### Finding a crystal with a set mean nearest-neighbour distance among crystals that contain phosphorus

I searched 12 crystals that contain phosphorus for one with a mean nearest-neighbour distance of 2.092 Å, allowing 0.020 Å either way. The mean nearest-neighbour distance of each candidate came from a separate r2SCAN+D3(BJ) calculation in GPAW 26.7.0.

Before starting, we already had the mean atomic mass for all candidates, given in the following table.

```json
[
  {"candidate": "Ca3AsP", "structure": "Pmm2", "mean atomic mass (u)": 45.2},
  {"candidate": "Ga3CuP2Se2", "structure": "P-4m2", "mean atomic mass (u)": 61.6},
  {"candidate": "InB5P2N4", "structure": "Amm2", "mean atomic mass (u)": 23.9},
  {"candidate": "AlPS4", "structure": "I222", "mean atomic mass (u)": 31.0},
  {"candidate": "Ga3As2P", "structure": "I-4m2", "mean atomic mass (u)": 65.0},
  {"candidate": "GaInAsP", "structure": "R3m", "mean atomic mass (u)": 72.6},
  {"candidate": "Li3P", "structure": "P6/mmm", "mean atomic mass (u)": 12.9},
  {"candidate": "Al3BAs2P2", "structure": "P3m1", "mean atomic mass (u)": 37.9},
  {"candidate": "Ga3Sb2P", "structure": "P3m1", "mean atomic mass (u)": 80.6},
  {"candidate": "Al2AsP", "structure": "P-4m2", "mean atomic mass (u)": 40.0},
  {"candidate": "AlGa3As3P", "structure": "R3m", "mean atomic mass (u)": 61.5},
  {"candidate": "Al3As2P", "structure": "Imm2", "mean atomic mass (u)": 43.6}
]
```

Among crystals that contain phosphorus, a higher mean atomic mass has mostly gone with a larger mean nearest-neighbour distance in earlier results. I used that to guide the choice.

The search begins with Al2AsP. Its mean nearest-neighbour distance is 2.394 Å. The value is too high. Going to a lower mean atomic mass leads to InB5P2N4 at 23.9 u, which gives 1.583 Å. Drawing a straight line through the last two points, the target should lie near a mean atomic mass of 34.0 u. The closest remaining candidate is AlPS4 at 31.0 u, which gives 2.091 Å. This crystal is the answer, since its result is within the tolerance of the target.